The change in volume per atom of point defects in crystals that contain arsenic and the search for a set value

Goal: a change in volume per atom of 0.61 %, within 0.07 %. Candidates: 9 point defects in crystals that contain arsenic. Method: r2SCAN in VASP 6.6.1, one candidate per run. Each candidate's distance to the site's neighbours has been calculated before. The values are listed below.

| candidate | crystal structure | defect | mean distance to neighbours (Å) |
|---|---|---|---|
| In2CdSnAs4 | I-42m | Bi-doped, cell of 32 atoms | 2.779 |
| Al5GaAs3P3 | P3m1 | S-doped, cell of 36 atoms | 2.449 |
| In3SbAsP | Pm | 8.33% Cd | 2.644 |
| Ga2InSb2As | I-4m2 | Hf-doped, cell of 30 atoms | 2.772 |
| LiAsF6 | R-3 | Si-doped, cell of 32 atoms | 1.686 |
| Ga3InAs2P2 | R3m | Ge-doped, cell of 32 atoms | 2.456 |
| AlInAs2 | R3m | 12.5% Sn | 2.674 |
| In2Pt8As | P4/mmm | 6.25% Ag | 2.860 |
| AlGaInAs3 | P3m1 | 25% Si | 2.449 |

Earlier results for point defects in crystals that contain arsenic show that a larger distance to the site's neighbours mostly goes with a larger change in volume per atom. This guides the choice.

We calculate S-doped Al5GaAs3P3 first. It gives -0.24 %. This is too low. So the next crystal should have a larger distance to the site's neighbours. We take AlInAs2 with 12.5% Sn, with distance to the site's neighbours 2.674 Å. It gives 2.97 %. From a straight line through the two most recent points, a distance to the site's neighbours of about 2.509 Å is expected to meet the target. Among those left, Ge-doped Ga3InAs2P2 (2.456 Å) is nearest, and its result is 0.58 %. Done. Ge-doped Ga3InAs2P2 has 0.58 %, close enough to 0.61 %. In total: three runs.